# A target minimum direct gap among crystals of space group R3

Which of 11 crystals of space group R3 has a minimum direct gap of 5.51 eV, within 0.10 eV? The minimum direct gap is calculated with PBE0@PBE in GPAW 26.7.0, one candidate at a time. All geometries come from an earlier relaxation with PBE. Candidates with their known mean atomic mass:

```
candidate  mean atomic mass (u)
Li2NbPO6                     23
Al2SnPbO6                    48
Li2NbBiO6                    41
Li2NbSbO6                    32
AlGaIn2S6                    52
TaNbAg2O6                    59
Mg2ZrGeO6                    31
AlBi3O6                      75
SrAl2SnO6                    36
Li2NbAsO6                    28
ZnCdSn2O6                    51
```

Earlier results for crystals of space group R3 show that those with a higher mean atomic mass mostly have a smaller minimum direct gap. This guides the choice of candidate.

The search starts with Li2NbBiO6, which gives 3.60 eV.

The last result is too low. A lower mean atomic mass points to Li2NbPO6 (23 u), which gives 5.96 eV.

A straight line through the last two results puts the target at a mean atomic mass of about 26 u. Li2NbAsO6 comes nearest among those left, at 28 u, and gives 5.41 eV.

A match. Search finished after three runs.